Search for a chosen minimum direct gap among crystals that contain oxygen

Calculations with AM05 in SIESTA search 10 crystals that contain oxygen for a minimum direct gap of 2.58 eV, within 0.09 eV. One candidate is calculated at a time.

The table lists the candidates with their formation energy. The values come from earlier calculations.

| candidate | structure | formation energy (eV/atom) |
|---|---|---|
| KTiBiO4 | P4/nmm | -2.18 |
| Sr2ZrSnS2O4 | I4/m | -2.24 |
| TaAg2SbO6 | R-3 | -1.40 |
| PbTiO3 | R3m | -2.39 |
| Li2BiPO6 | R3 | -1.58 |
| LuNbO4 | P2/c | -3.26 |
| GeSn3O8 | R3m | -1.08 |
| Li3Hg2SbO6 | C2/m | -1.33 |
| ZrO2 | P2_1/c | -3.52 |
| Zn4SiGeO8 | P3m1 | -1.69 |

For crystals that contain oxygen, earlier results link a higher formation energy with a smaller minimum direct gap in most cases. The choice of the next candidate followed this rule.

KTiBiO4 is calculated first. Its minimum direct gap comes out as 2.47 eV.

The value is too low. The search moves to a lower formation energy. Sr2ZrSnS2O4, with -2.24 eV/atom, gives 2.53 eV.

The crystal meets the condition. The search took two runs.